Finding the strain along [0001] under uniaxial stress that gives Mg2Zn2CdO5 (R3m) a target band gap

This search looks for the strain along [0001] under uniaxial stress at which Mg2Zn2CdO5 (R3m) reaches a band gap of 2.050 eV, within 0.008 eV. I ran the calculations with mBJ in VASP 6.6.1. The geometries come from a prior relaxation with r2SCAN. Only the settings -3, -1.5, 0, +1.5 and +3 % are open to me for calculations.

I began with a run at -1.5 %, which gave 2.016 eV.

The value is below the target. To find the direction, I tried -3 %, which gave 2.046 eV.

The result lies within the tolerance of the target, so no further runs are needed.